## Identifying which of the crystals that contain aluminium meets a set effective hole mass

This search looked for a crystal among 14 crystals that contain aluminium whose effective hole mass was 1.3 mₑ to within 0.1 mₑ. Each candidate was calculated separately with r2SCAN in the unnamed code. The following values of minimum direct gap, one per candidate, came from earlier calculations.

| candidate | structure | minimum direct gap (eV) |
|---|---|---|
| ScAl3Ga2N6 | Cm | 3.63 |
| Al2Se2S | Imm2 | 2.75 |
| AlGa2SbP2 | Imm2 | 1.08 |
| ScAlO3 | P4/mbm | 2.69 |
| Al2TeSe4 | I4/m | 2.09 |
| Al2Au2SeS3 | C2 | 2.64 |
| AlIn4N5 | R3m | 0.30 |
| MgZrAl2O6 | R32 | 4.39 |
| Al5As2P3 | I-4m2 | 1.91 |
| Al3Ga2As5 | R3m | 1.48 |
| Al2Ga2InAs5 | Imm2 | 1.18 |
| AlGa2In2P5 | I-4m2 | 1.80 |
| AlGaInP3 | Cm | 2.02 |
| AlIn3N4 | Pm | 0.73 |

For crystals that contain aluminium, earlier results indicated that effective hole mass mostly rose with minimum direct gap, with a larger minimum direct gap giving a larger effective hole mass. Candidates were chosen accordingly.

The first calculation, for AlGa2SbP2, gave 0.2 mₑ. The value was too low. The search moved to a larger minimum direct gap with ScAl3Ga2N6 (3.63 eV), which gave 1.6 mₑ. The last two results, joined by a straight line, suggested a minimum direct gap of about 3.08 eV. The next run was therefore for Al2Se2S, at 2.75 eV, and gave 1.3 mₑ. This crystal was within the tolerance of the target, and the search ended after three runs.